For Cu2GePbS4 (I-4), I look for the biaxial strain in the (001) plane that brings the maximum zone-centre phonon frequency without LO shift to 340.74 cm⁻¹, with a tolerance of 0.60 cm⁻¹. Each run is a PBEsol calculation in the unnamed code. The settings at which I am able to carry out runs are -2.4, -1.2, 0, +1.2 and +2.4 %.

A run at 0 % comes first, and it yields 343.32 cm⁻¹. The value is too high. With only one run I cannot tell in which direction to move, so I try +1.2 % next and obtain 340.47 cm⁻¹. That meets the tolerance, and the search is complete.